Crystals that contain molybdenum and the search for a wanted formation energy

This section searches 12 crystals that contain molybdenum for a formation energy of -0.61 eV/atom, with a tolerance of 0.04 eV/atom. We compute the formation energy of one candidate after another with PBEsol in Quantum ESPRESSO 7.5.

Each candidate comes with a known mean atomic mass, listed here.

| candidate | structure | mean atomic mass (u) |
|---|---|---|
| TiMoN | I4_1md | 52.61 |
| Al2Ru3Mo3 | R32 | 80.63 |
| TiRuMo2N2 | Imm2 | 61.48 |
| CoRe6Mo | P-6m2 | 159.02 |
| MoN | zinc blende | 54.98 |
| W3Mo | Pm-3n | 161.87 |
| VCo2MoSi2 | Pmn2_1 | 53.49 |
| Cd2WMoO8 | P2 | 52.72 |
| WMoN | Imma | 97.93 |
| Re5Mo3 | P4/mmm | 152.36 |
| MoGe | P2_13 | 84.29 |
| TiCo6Mo | P-6m2 | 62.18 |

For crystals that contain molybdenum, previous results indicate that mean atomic mass and formation energy mostly rise together, so that a higher mean atomic mass points to a higher formation energy. This serves as a guide in the search.

1. For MoGe, our first candidate, the calculation yields -0.18 eV/atom.
2. Too high a value calls for a lower mean atomic mass. With 52.72 u, Cd2WMoO8 fits, and its calculation yields -1.84 eV/atom.
3. From a linear estimate through the last two points, the target requires a mean atomic mass near 76.11 u. The nearest remaining candidate is Al2Ru3Mo3, at 80.63 u, which gives -0.17 eV/atom.
4. Drawing a straight line through the two latest results, we expect the target at a mean atomic mass of roughly 73.28 u. TiCo6Mo, with 62.18 u, lies nearest among the rest. It yields -0.18 eV/atom.
5. Since the result exceeds the target, the next candidate has a lower mean atomic mass. We take VCo2MoSi2 (53.49 u) and find -0.60 eV/atom.

This crystal matches the target -0.61 eV/atom and ends the search after five runs.